## Selecting from crystals that contain nitrogen by shear modulus

Which of 12 crystals that contain nitrogen has a shear modulus of 34.16 GPa, within 5.00 GPa? We calculate the shear modulus one candidate at a time with PET-OMat-S in UPET.

From earlier calculations we already know the formation energy of every candidate. The table collects these values.

```
candidate      structure  formation energy (eV/atom)
ZrTi4V2N7            R3m                      -1.541
Zr3VN               Cmcm                      -0.655
HfVN2              P-3m1                      -1.151
Hf3W5N8             Pmm2                      -0.711
Ta7NbC2N2             Pm                      -0.744
HfSiGe4N8           C2/m                      -0.331
In4SbPN2              Cm                       0.194
Y2ScIn5N8             Pm                      -0.520
Ti3MoN2               Pc                      -1.112
LaAl7N8           P4/mmm                      -0.941
TiNbV2N4            P3m1                      -1.169
Al3Ga2In3P3N5         Cm                      -0.315
```

Among crystals that contain nitrogen, a higher formation energy mostly goes with a lower shear modulus, according to earlier results. This guides our choice of candidates. First we compute ZrTi4V2N7 and find a shear modulus of 146.19 GPa. The value lies above the target, so the next candidate has a higher formation energy: HfSiGe4N8 at -0.331 eV/atom, giving 143.61 GPa. The result exceeds the target. Next comes In4SbPN2, whose formation energy is higher at 0.194 eV/atom, and it yields 23.24 GPa. That is too low, so we take a crystal with a lower formation energy: Al3Ga2In3P3N5, with -0.315 eV/atom. It gives 54.08 GPa. We now compare the remaining candidates with the range that the search rule and the results define: a formation energy between -0.315 eV/atom and 0.194 eV/atom. None of them lies inside it, and the search closes here. The nearest value so far is 23.24 GPa, for In4SbPN2.